Locating a chosen effective hole mass among crystals of space group Imm2

The task is to find, among 11 crystals of space group Imm2, one whose effective hole mass is 1.779 mₑ within 0.060 mₑ. Candidates are calculated one by one with PBEsol, using VASP.

Each candidate has a band gap known from earlier calculations. These values appear in the following table.

```json
[
  {"candidate": "B3SbAsP", "band gap (eV)": 0.43},
  {"candidate": "MgCd4Te3Se2", "band gap (eV)": 0.77},
  {"candidate": "AlIn2P3", "band gap (eV)": 1.29},
  {"candidate": "Ga3Sb2As5", "band gap (eV)": 0.30},
  {"candidate": "Al3BiAs2", "band gap (eV)": 0.55},
  {"candidate": "SrCaTi2O6", "band gap (eV)": 2.16},
  {"candidate": "Mg4H3F5", "band gap (eV)": 4.97},
  {"candidate": "Al5Sb3As2", "band gap (eV)": 0.88},
  {"candidate": "CsRb5O6", "band gap (eV)": 1.79},
  {"candidate": "Zn6CdO7", "band gap (eV)": 0.34},
  {"candidate": "Al4InAs2P3", "band gap (eV)": 1.19}
]
```

Earlier results for crystals of space group Imm2 show that those with a larger band gap mostly have a larger effective hole mass. This trend guides the choice of candidates.

We begin with Zn6CdO7, which gives 0.230 mₑ.

With the last value too low, SrCaTi2O6 is taken next, as its band gap (2.16 eV) is larger. The calculation yields 1.782 mₑ.

This crystal is the one sought, and the search ends after two runs.